## Screening of crystals that contain titanium for a wanted volume per atom

A volume per atom of 17.88 Å³, to within 0.70 Å³, is the aim of a search among 10 crystals that contain titanium. Candidates are calculated one at a time with PBE in VASP.

The table below gives the mean atomic mass, which is known beforehand for each candidate.

```
candidate         structure  mean atomic mass (u)
Ti5MoSi               P-6m2                  51.9
TiSi              CsCl type                  38.0
SrTiTe3    cubic perovskite                 103.7
TiO2                 P4_2nm                  26.6
Ti3Se                P6/mmm                  55.6
TiBr3             ReO3 type                  71.9
TiSn5                P6/mmm                 106.9
TiTa                 P4/nmm                 114.4
Ti2Al                P6/mmm                  40.9
HfTi2B6               Fm-3m                  37.7
```

Among crystals that contain titanium, a larger volume per atom is mostly seen where the mean atomic mass is higher, according to earlier results. This guides the selection.

The search starts with Ti5MoSi, giving 16.53 Å³. As the value is too low, Ti3Se is calculated next, its mean atomic mass being higher at 55.6 u. The result is 17.52 Å³. This crystal is therefore the one sought, and the search is ended.